Here the biaxial strain in the (010) plane is varied until the strain normal to the plane of Pb2TeSe (Pm) comes to -2.00 %, allowing 0.20 % either way. Each run is a PET-MAD-S 1.6 calculation in UPET. Of all the settings one might want, only -3, -1.5, +1.5 and +3 % can actually be computed.

The first run, at -3 %, gives 2.31 %.

Here it helps to recall that a crystal that is stretched in a plane usually gets thinner across it. The value is currently too high, so the next run uses +1.5 % and gives -1.12 %.

Drawing a straight line through the last two points puts the target near +2.7 %. I used +3 %, the closest available setting, and got -2.05 %.

That falls within the tolerance around the target, which ends the search.

The full list of runs, in the order they were carried out, is below.

```
strain (%)	normal strain (%)
-3	2.31
1.5	-1.12
3	-2.05
```